The aim was a lattice parameter a of 7.0686 Å for Si2GeSn (P31m), within 0.0400 Å, by adjusting the share of Ge replaced by C. All runs were PET-MAD-S 1.6 calculations in UPET. The calculations can only be run at 0, 33.3, 66.7 and 100 %.

A first calculation at 66.7 % came out at 6.5153 Å. Since the result is below the target and one run says nothing about the direction, I ran a second calculation at 33.3 %, which came to 6.7741 Å. That step went the right way but not far enough, so I went further, to 0 %, which gave 7.0550 Å. That falls within the tolerance, so no further runs were needed.